This search looks for the biaxial strain in the (100) plane at which the density of HfTi7Si8 (Fmmm) comes to 5.141 g/cm³, to within 0.010 g/cm³. PBEsol calculations, run in VASP. Only 0, +1, +2 and +3 % are open for calculation.

Run 1: 0 %, result 5.282 g/cm³. Current result: too high. Because stretching a crystal usually lowers its density, +2 % is the setting to try next. The run gives 5.176 g/cm³. Straight-line estimate: +2.7 %. Next run at +3 %, the nearest available, returns 5.122 g/cm³. +2 % and +3 % are adjacent settings whose results enclose 5.141 g/cm³. Neither is within tolerance, so the search stops without a match. +3 % is nearer, at 5.122 g/cm³. By linear interpolation the target would be reached at about +2.6 %.